We searched 10 crystals that contain magnesium for one with a minimum direct gap of 2.5 eV, within 0.1 eV, calculating the minimum direct gap of each candidate in turn with HSE06@PBE in GPAW. The calculations started from crystal structures that had been relaxed with PBE.

Before the search, the mean atomic mass of every candidate was already known. The values are listed here.

```
candidate           mean atomic mass (u)
MgZnCl4 (Cmmm)                        39
MgSiO3 (C2/c)                         20
CsRbMg2Br6 (P-6m2)                    75
K2MgZrO4 (F-43m)                      32
MgPbTeSe (R3m)                       110
MgCdSeS (Cm)                          62
MgCdSn3Se5 (Cm)                       89
SrMg2Sb2 (P-3m1)                      76
Mg6ZnCdO8 (P4/mmm)                    28
MgCdSiGeO6 (R3)                       33
```

For crystals that contain magnesium, earlier results had shown that the mean atomic mass and the minimum direct gap mostly moved in opposite directions, with a higher mean atomic mass giving a smaller minimum direct gap. We relied on this when choosing.

1. The first candidate was MgCdSiGeO6, whose minimum direct gap came out at 4.5 eV.
2. With the result too high, we chose MgCdSeS, whose mean atomic mass of 62 u was higher. Its calculation gave 2.5 eV.

With this result close enough to 2.5 eV, the search among the crystals was complete.